Which of the crystals that contain indium had the band gap we wanted

We had 10 crystals that contain indium and wanted one with a band gap of 0.974 eV, give or take 0.050 eV. Each candidate took its own LDA calculation in CP2K, one after the other. What we knew going in was the mean atomic mass of each candidate, shown below.

<table>
<tr><th>candidate</th><th>structure</th><th>mean atomic mass (u)</th></tr>
<tr><td>Ga2InP3</td><td>Cm</td><td>58</td></tr>
<tr><td>Al3Ga2InTe6</td><td>Cm</td><td>92</td></tr>
<tr><td>Ga3In2P5</td><td>R3m</td><td>59</td></tr>
<tr><td>Al2GaInP4</td><td>Pmm2</td><td>45</td></tr>
<tr><td>Zr2InC</td><td>P6_3/mmc</td><td>77</td></tr>
<tr><td>GaInAsP</td><td>Pmm2</td><td>73</td></tr>
<tr><td>AlGaIn4Se3S3</td><td>Cm</td><td>74</td></tr>
<tr><td>InNiBr3</td><td>Pnma</td><td>83</td></tr>
<tr><td>YAlIn2N4</td><td>I-4</td><td>50</td></tr>
<tr><td>InAgAsCl</td><td>P3m1</td><td>83</td></tr>
</table>

The choice was guided by earlier results for crystals that contain indium, where those with a higher mean atomic mass mostly had a smaller band gap.

The search began with Al2GaInP4, at 1.410 eV.

To bring the value down, the next pick had a higher mean atomic mass. It was Ga2InP3, whose mean atomic mass was 58 u, and the result was 1.005 eV.

So this was the crystal we had been looking for.